### Screening crystals that contain tin for a target formation energy

The task is to find, among 16 crystals that contain tin, a crystal whose formation energy is −2.7151 eV/atom within 0.1000 eV/atom. Each candidate is computed in turn with PBE in CP2K 2026.2. Earlier calculations give the following values of mean nearest-neighbour distance for the candidates.

```
candidate      structure  mean nearest-neighbour distance (Å)
Cd2SnTe2Se          Imm2                                2.967
LaPd2Sn           P4/mmm                                3.075
MgCd2SnS4           Pmm2                                2.559
Hf2TiSnPb4O12       Imm2                                2.091
SrTi2SnO6         P4/mmm                                2.137
Ba2MnSnO6          P-3m1                                2.148
GeSn                Imm2                                2.615
GeSnSb4Se8            Cm                                2.671
ZnSnN2               R3m                                2.074
Ti2Si3Sn2C3          R3m                                2.156
Ca3Ti2SnO9          Amm2                                1.994
CuPd3Sn2            Immm                                2.717
ZnSnO3               R3c                                2.036
SiGe2SnS5             Cm                                2.361
SnBi           NiAs type                                3.216
ScTaSn2O6           Pmm2                                2.011
```

Among crystals that contain tin, earlier results show that the formation energy is mostly higher where the mean nearest-neighbour distance is larger. This rule guides the search. We begin with ScTaSn2O6 and obtain −2.3314 eV/atom. To bring the value down, Ca3Ti2SnO9 is calculated (mean nearest-neighbour distance 1.994 Å, smaller): −2.7404 eV/atom. Since this crystal meets the target, the search is complete after two runs.